This search concerns HfWMo2N4 (P2/m): which pressure brings its lattice parameter a to 4.997 Å, within 0.002 Å? Each run is a calculation with revPBE in SIESTA. The runs are restricted to the settings 0, 2, 4, 6 and 8 GPa. Intermediate values cannot be computed.

Starting at 0 GPa, the result is 5.019 Å. As pressure usually shortens the lattice parameters, and the present result is too high, the setting 2 GPa lies on the appropriate side. Its run gives 5.008 Å. A straight line through the last two runs reaches the target at about 4.0 GPa. The nearest setting available is 4 GPa, which gives 4.996 Å. The result lies within the tolerance of the target value, so the search is complete after three runs.

All runs described above are listed below in the order in which they were made.

\begin{tabular}{lr}
\hline
pressure (GPa) & a (Å) \\
\hline
0 & 5.019 \\
2 & 5.008 \\
4 & 4.996 \\
\hline
\end{tabular}